The biaxial strain in the (010) plane is varied until the calculated density of Al7InP4N4 (Cm) comes within 0.01 g/cm³ of 3.28 g/cm³. All runs use LDA in CP2K. No settings other than 0, +1, +2 and +3 % are accessible to calculation.

The first run, at +3 %, gives 3.22 g/cm³. At this stage the result was too low. It is known that stretching a crystal usually lowers its density. Accordingly, the search moved to +2 %, where the calculated value was 3.26 g/cm³.

The next run continues in the same direction, to +1 %, as the last step did not go far enough. It gives 3.31 g/cm³. Between the adjacent settings +1 % and +2 % the calculated value passes the target of 3.28 g/cm³, but neither result is within the tolerance. Interpolating linearly gives an estimated setting of about +1.6 %. The closest result obtained is that for +2 %, 3.26 g/cm³.